The aim is to find the pressure at which the density of states near the Fermi level of NaAsTe2 (P4/mbm) reaches 0.60 states/eV per atom, within 0.01 states/eV per atom. This is determined from PBEsol calculations in GPAW. No runs can be made at settings other than 0, 1.5, 3 and 4.5 GPa.

At 0 GPa, the first calculation gives 0.74 states/eV per atom.

The first run used the setting at one end of the range. Its value was too high. Only settings on one side are left, so 1.5 GPa is next. It gives 0.60 states/eV per atom.

This meets the target: at 1.5 GPa, the result is 0.60 states/eV per atom, after two runs in total.